This section asks which of 10 films with (100) faces reaches an ionisation energy of 3.535 eV, to within 0.100 eV. Candidates are calculated one by one with r2SCAN in GPAW.

The table below lists the band gap for each candidate. The values come from earlier calculations.

```
candidate        crystal structure    film  band gap (eV)
CO2(100)                  P4_12_12   8.1 Å           5.38
Li2InSbSe4(100)              I-4m2   5.6 Å           0.94
ZrSe2(100)                  Pca2_1   6.7 Å           1.12
Na3BiO4(100)                 I-42m   5.2 Å           2.25
In5Sb3P2(100)                 Imm2   4.4 Å           1.64
Pb2SeS(100)                 P4/nmm   8.6 Å           1.41
NaCuSe(100)                 P4/nmm  10.1 Å           0.49
NaSbO3(100)                   Pnma   8.2 Å           1.60
KCdSb(100)                  P4/nmm  14.4 Å           0.67
Mg5Te3Se2(100)                C2/m  18.3 Å           1.73
```

The choice of candidates rests on earlier results for films with (100) faces. In these, the ionisation energy is mostly higher where the band gap is larger.

Pb2SeS(100) is calculated first. The result is 4.708 eV. Since the result lies above the target, a crystal with a smaller band gap is taken next: NaCuSe(100), at 0.49 eV, which gives 3.587 eV. This crystal is therefore the one that was sought.